**Target volume per atom of Y2Sc3AlN6 (P3m1) via control of biaxial strain in the (0001) plane**

This search determines the biaxial strain in the (0001) plane that brings the volume per atom of Y2Sc3AlN6 (P3m1) to 12.154 Å³, within 0.010 Å³. Calculations use PET-OMat-S and are performed in UPET. Runs are available only at the following settings: 0, +0.5, +1 and +1.5 %.

At 0 %, the calculated value is 12.056 Å³.

Because stretching a crystal usually gives it more volume, and the value obtained so far is too low, the search moves to +0.5 %. This run gives 12.152 Å³. The tolerance is met. No further runs are made.